Finding the pressure that gives In2Co (Fddd) the wanted change in volume per atom

Our question is this: which pressure brings the change in volume per atom of In2Co (Fddd) to -6.3 %, to within 0.3 %? To find out, we run calculations with r2SCAN in the unnamed plane-wave code. Only the settings 2.5, 5, 7.5 and 10 GPa can be used for the runs, so we have to pick from this list.

For a start, we try 5 GPa, which gives -4.5 %. Since the value is too high and we do not yet know which way to go, we add a run at 10 GPa, which gives -7.9 %.

A linear estimate based on the last two runs points to about 7.6 GPa. At 7.5 GPa, the nearest available setting, the result is -6.3 %. We have hit the target of -6.3 % closely enough, so no more runs are needed. In total the search took three runs.